The question was which of 14 crystals that contain bromine reaches a density of states near the Fermi level of 0.14 states/eV per atom within 0.01 states/eV per atom, and we answered it by calculating one candidate at a time with PBEsol in CP2K.

The mean atomic mass, already known for every candidate, is listed below.

\begin{tabular}{lrr}
\hline
candidate & structure & mean atomic mass (u) \\
\hline
VCuBr2F & P2/m & 58.66 \\
Cu2PBrN2 & P-6m2 & 44.33 \\
NbMoBr2N2 & P-6m2 & 62.78 \\
Cu2PBr & R3m & 59.49 \\
KHgBr3 & cubic perovskite & 95.88 \\
In2Ni3PBr & R3m & 73.80 \\
Cs2AgSbBr6 & P4/mmm & 97.49 \\
Cs2InAgBr6 & P4/mmm & 96.79 \\
NaHgBr3 & cubic perovskite & 92.66 \\
PdSnBr6 & R-3 & 88.07 \\
Na2OsBr6 & Fm-3m & 79.51 \\
Tl2OsBr6 & Fm-3m & 119.82 \\
AuBr & Cmcm & 138.44 \\
RbHgBr3 & cubic perovskite & 105.15 \\
\hline
\end{tabular}

Among crystals that contain bromine, a higher mean atomic mass has mostly gone with a lower density of states near the Fermi level in earlier results, and this guides which candidate to try.

A first calculation for VCuBr2F yields a density of states near the Fermi level of 0.51 states/eV per atom. The value is above the target, and the next candidate therefore has a higher mean atomic mass. For Cs2AgSbBr6, with 97.49 u, the result is 0.14 states/eV per atom. That is close enough to the target, 0.14 states/eV per atom, and the search ends with this crystal after two runs.